The task is to tune the biaxial strain in the (100) plane for HfO2 (P4_2/nmc) until its electronic permittivity is 4.78, give or take 0.01. Each run is an r2SCAN calculation in the unnamed code. Runs are possible only at -2.4, -1.2, 0, +1.2 and +2.4 %.

We start at 0 %. The result is 4.73.
This is too low. One run does not show which way to go. So a second run is made at -2.4 %. It gives 4.78.
Close enough. The search stops after two runs.